Calculations with MACE-MPA-0, performed in MACE, are used to find the strain along [100] under uniaxial stress at which ZnSiN2 (Pna2_1) has a volume per atom of 10.687 Å³, allowing a deviation of 0.004 Å³. Calculations are available only at the settings 0, +0.5, +1 and +1.5 %.

Starting at 0 %, the calculation produces 10.630 Å³. The value so far is too low. Since stretching a crystal usually gives it more volume, the next run used +1 %, which gave 10.687 Å³. The result falls within the tolerance, which ends the search after two runs.